**Search among crystals that contain oxygen for a target mean nearest-neighbour distance**

Goal: find among 8 crystals that contain oxygen a crystal whose mean nearest-neighbour distance is 1.966 Å, within 0.010 Å. Each candidate was calculated separately with PBEsol in Quantum ESPRESSO 7.5. The table below gives the known mean atomic mass of each candidate.

| candidate | mean atomic mass (u) |
|---|---|
| Al3Ga3WO12 (R3) | 35.0 |
| Sn2SO3 (R-3m) | 52.9 |
| KLaTa2O6 (P4/mmm) | 63.6 |
| MgHfO3 (R32) | 50.2 |
| LiGaO2 (Pna2_1) | 27.2 |
| BaSrHfTiO6 (F-43m) | 54.7 |
| CsNa3O2 (C2/m) | 39.0 |
| ZrHf2GeO8 (Cmmm) | 54.1 |

The choice followed earlier results for crystals that contain oxygen, in which a higher mean atomic mass was mostly accompanied by a larger mean nearest-neighbour distance.

The first candidate was CsNa3O2, and its mean nearest-neighbour distance came out as 2.366 Å.

Since the result was too high, we chose LiGaO2, with a lower mean atomic mass (27.2 u). Its result was 1.879 Å.

The value was below the target. We moved to a higher mean atomic mass and took Al3Ga3WO12 (35.0 u), which gave 1.892 Å.

No crystal was found. The rule used for the search, together with the results up to that point, placed the required mean atomic mass between 35.0 u and 39.0 u. None of the remaining candidates had a value there. Of the crystals computed, Al3Ga3WO12 came closest, with 1.892 Å.